From a set of 11 crystals that contain phosphorus, a crystal with an effective electron mass of 0.087 mₑ (tolerance 0.010 mₑ) is sought. The calculations are carried out with PBE in VASP 6.6.1, for one candidate at a time. Previous calculations give the following values of the band gap for the candidates.

```
candidate     structure  band gap (eV)
Ga5AsP4             I-4            1.3
Ag10P2S8ICl3         Cm            1.3
AlGa5As5P            Pm            0.5
GaIn3P4           P-43m            0.6
Mg4Cd2P2ICl5     I4/mmm            0.3
AlGa5As5P          P3m1            0.5
Ga7As5P2            R3m            0.5
AlGaInAsP2         Pmm2            1.0
AlGa7As5P3           Cm            0.7
Bi3SbPClO4           Cm            1.0
Mg2PBr             R-3m            1.1
```

In earlier results for crystals that contain phosphorus, those with a larger band gap have, for the most part, a larger effective electron mass. The selection of candidates takes this into account. For the first candidate, AlGa7As5P3, the calculation yields 0.054 mₑ. Too low. The search turns to AlGaInAsP2, whose band gap of 1.0 eV is larger, and finds 0.091 mₑ. With this result inside the tolerance, the crystal sought has been found after two runs.